At which pressure does the lattice parameter a of LuYAl2O6 (P-3m1) come to 3.328 Å, within 0.006 Å? This question is answered here with PBE calculations in CP2K 2026.2. Only the settings 0, 5, 10 and 20 GPa were available for the runs.

At 10 GPa, the first calculation gives 3.383 Å.

It is known that pressure usually shortens the lattice parameters. As the current value was too high, this pointed towards 20 GPa, and that run returned 3.330 Å. This meets the target of 3.328 Å within the tolerance, which brought the search to an end.